Calculations with CHGNet 0.3.0 in the chgnet package were used to find at which biaxial strain in the (001) plane the mean nearest-neighbour distance of Ca4Sb2O (I4/mmm) came to 2.6853 Å, within 0.0008 Å. Only -0.8, 0, +0.8 and +1.6 % were available as settings for the runs.

The first run, at 0 %, gave 2.6792 Å. Since the result was too low and a single run did not show the direction, +0.8 % was tried next. The value there was 2.6742 Å. A linear estimate from the last two runs put the target at about -0.98 %, so the next run was at -0.8 %, the closest setting available. It gave 2.6859 Å. The result matched the target of 2.6853 Å within the tolerance, and no further runs were made.